Search over strain along [110] under uniaxial stress for a target volume per atom of Zn5Ni4Ag (P4/mmm)

The task was to determine at which strain along [110] under uniaxial stress Zn5Ni4Ag (P4/mmm) has a volume per atom of 12.844 Å³ to within 0.005 Å³. I answered it with PBE runs in SIESTA 5.4.2. In this setup, runs are possible only at -1.5, -0.75, 0, +0.75 and +1.5 %.

The first run, at 0 %, gave 12.795 Å³. The last value was too low. Because stretching a crystal usually gives it more volume, I chose +1.5 % for the next run, and it gave 12.841 Å³. The result lies within the tolerance of the target, so no further runs are needed.